Search over the thickness of a film with (001) faces for SiO2 (P4_12_12), target minimum direct gap 3.48 eV, tolerance 0.01 eV. Method LDA, program GPAW 26.7.0. Before these calculations, each structure was relaxed with PBE. The calculations can be done at 7.1, 8.8, 10.6 and 12.4 Å and at no other settings.

The first calculation, at 8.8 Å, yields 3.53 eV.

Result too high, direction unknown from one point. Run at 7.1 Å gives 3.48 eV.

That meets the target 3.48 eV within tolerance. Search stopped after two runs.